**Which of the crystals of three elements reaches a given maximum zone-centre phonon frequency without LO shift**

Among 11 crystals of three elements, we look for one with a maximum zone-centre phonon frequency without LO shift of 460.88 cm⁻¹ within 20.00 cm⁻¹, calculating the maximum zone-centre phonon frequency without LO shift with PBE in VASP 6.6.1 for one candidate at a time.

The table below collects the volume per atom of every candidate from earlier calculations.

| candidate | structure | volume per atom (Å³) |
|---|---|---|
| Hg4Te3Se | P-43m | 35.32 |
| LiAgF2 | I-42d | 13.82 |
| GeTeO4 | Cmmm | 12.27 |
| Ag3Br2Cl | P-3m1 | 23.91 |
| HfTi2O6 | C222 | 21.64 |
| SnPbO3 | P4mm | 14.30 |
| MgGeP2 | I-42d | 22.54 |
| TiVGe2 | Pmm2 | 15.40 |
| ZnSnAs2 | P-4m2 | 26.29 |
| CdPbSe2 | P3m1 | 34.77 |
| TaNb3P4 | Pmm2 | 15.96 |

For crystals of three elements, earlier results link a larger volume per atom to a mostly lower maximum zone-centre phonon frequency without LO shift, and the search relies on this link.

For the first candidate, GeTeO4, the calculation yields 657.18 cm⁻¹. To bring the result down, we take a crystal with a larger volume per atom, namely TaNb3P4 at 15.96 Å³. Its result is 386.13 cm⁻¹. From a linear estimate through the last two results, the target lies at a volume per atom of about 14.94 Å³. The closest remaining crystal, TiVGe2 (15.40 Å³), gives 332.19 cm⁻¹. The result for TiVGe2 moves away from the target, against the rule of thumb, so the volume per atom does not decide the matter on its own. We continue with LiAgF2, whose volume per atom is smaller at 13.82 Å³, because the last result is too low. This yields 471.38 cm⁻¹. The value lies within the tolerance, so this is the crystal in question and no further candidates need checking.